Problem: among 10 crystals that contain beryllium, find one with a band gap within 0.1 eV of 2.7 eV. Method: HSE06, in VASP 6.6.1, calculating one candidate after another. These calculations start from structures that had already been relaxed with r2SCAN.

We already know the mean atomic mass of all candidates:

| candidate | mean atomic mass (u) |
|---|---|
| BeCdHgSe3 (P3m1) | 93.2 |
| BeTe (zinc blende) | 68.3 |
| BeAg2GeS4 (I-4) | 53.2 |
| Zn3BeSe4 (P-43m) | 65.1 |
| BeAg2SnSe4 (I-42m) | 82.4 |
| BeSn2PbAs4 (I-4) | 94.2 |
| MgBeSe2 (P-4m2) | 47.8 |
| BeS (zinc blende) | 20.5 |
| Zn2BeSeS2 (I-4m2) | 47.1 |
| BeCd4Se5 (I-4) | 85.4 |

Earlier calculations on crystals that contain beryllium show that the band gap mostly decreases as the mean atomic mass increases. This rule, which we apply only to crystals that contain beryllium, guides the choice.

We start with BeSn2PbAs4. The calculation gives 0.0 eV. Since the value is too low, we look for a lower mean atomic mass. Zn2BeSeS2, at 47.1 u, gives 3.6 eV. Drawing a straight line through the last two points, we expect the target near a mean atomic mass of 58.9 u. The closest remaining candidate is BeAg2GeS4, at 53.2 u, which yields 2.7 eV. The result fits the target of 2.7 eV, so this is the crystal we wanted. In all, the search took three runs.